The task is to find the biaxial strain in the (110) plane at which the density of NbAs (I4_1md) reaches 8.08 g/cm³, within 0.03 g/cm³. We answer this with vdW-DF3-opt2 calculations in Quantum ESPRESSO 7.5. Runs can only be done at the following settings: -2, -1, 0, +1 and +2 %.

We start at 0 % and get 8.00 g/cm³. A value that is too low has to be corrected, and because stretching a crystal usually lowers its density, the correction means going to -2 %. That run gives 8.26 g/cm³.

A linear estimate from the last two runs points to about -0.6 %. We take -1 %, the closest available setting, and get 8.13 g/cm³. The target of 8.08 g/cm³ lies between the results for the neighbouring settings -1 % and 0 %, but neither result is within the tolerance. The closer of the two is -1 %, with 8.13 g/cm³. A straight line between the two results reaches 8.08 g/cm³ at about -0.6 %.